In this exercise, the pressure is varied until the lattice parameter c of Ge8Te3Se2S3 (C2/m) lies within 0.0200 Å of 6.6870 Å. The lattice parameter c is calculated with r2SCAN in VASP 6.6.1. Keep in mind that calculations are possible at 0, 1.5, 3, 4.5 and 6 GPa only.

We start at 0 GPa and obtain 7.0664 Å.

So far the result is too high, and it is known that pressure usually shortens the lattice parameters. The search therefore continues with 1.5 GPa and obtains 6.9242 Å.

Next, a linear estimate from the last two runs gives about 4.0 GPa, so the run is made at 4.5 GPa. It gives 6.7405 Å.

Drawing a straight line through the last two results gives an estimate of about 5.4 GPa. We run at 6 GPa, the nearest available setting, and get 6.6921 Å.

With this, the result is within the tolerance and we stop after four runs.